At which pressure does the volume per atom of SnP3 (R-3m) reach 21.19 Å³, within 0.20 Å³? Calculations with PBE in the unnamed plane-wave code answer this. Calculations are available only at the following settings: 0, 2, 4 and 8 GPa.

A first run at 0 GPa yields 21.63 Å³. The value so far is too high. Since pressure lowers the volume per atom, the next setting should lie on the side this indicates, so we try 2 GPa. It gives 20.65 Å³. No available setting meets the target. The neighbouring settings 0 GPa and 2 GPa give results on either side of 21.19 Å³, yet both fall outside the tolerance. The nearest is 0 GPa, with 21.63 Å³, and linear interpolation between the two places the target at about 0.9 GPa.